The aim of this search is to find the biaxial strain in the (0001) plane at which the density of SiSn3Se8 (P-3m1) reaches 5.935 g/cm³, within 0.008 g/cm³. Each setting is checked by a calculation with PBE+D3(BJ) in GPAW. The available settings are -2.25, -1.5, -0.75 and 0 %, and runs at any other setting are not possible.

A first calculation at 0 % yields 5.786 g/cm³. The value obtained so far is too low. Because stretching a crystal usually lowers its density, the search moves to -0.75 %, which gives 5.831 g/cm³. Following a straight line through the previous two runs, the target should lie near -2.48 %. The nearest setting that can be used is -2.25 %, and it yields 5.936 g/cm³. This meets the target within the allowed tolerance, and the search ends with three runs in total.